A crystal with an estimated Vickers hardness of 23 GPa, to within 1 GPa, is to be found among 11 crystals of two elements. Each candidate is calculated in turn with PET-MAD-S 1.6+D3(BJ) in UPET 0.3.1.

The following table lists the candidates together with their volume per atom, taken from earlier calculations.

| candidate | volume per atom (Å³) |
|---|---|
| GeC (P6_3mc) | 11.804 |
| Si3N4 (Fd-3m) | 8.154 |
| InSb (wurtzite) | 34.390 |
| SnC (zinc blende) | 15.942 |
| InN (wurtzite) | 15.401 |
| GaP (wurtzite) | 19.939 |
| Sn3N4 (P31c) | 16.844 |
| GaSb (zinc blende) | 28.414 |
| Sn3N4 (P6_3/m) | 16.599 |
| GeC (wurtzite) | 11.809 |
| SiC (zinc blende) | 10.237 |

Among crystals of two elements, a larger volume per atom has mostly been found together with a lower estimated Vickers hardness in earlier results, and the selection was guided accordingly.

First, SiC is calculated, giving an estimated Vickers hardness of 26 GPa. A crystal with a larger volume per atom is required, as the last value is too high. GeC (wurtzite), whose volume per atom is 11.809 Å³, yields 22 GPa. The target of 23 GPa is matched within the tolerance by this crystal, and the search was closed after two runs.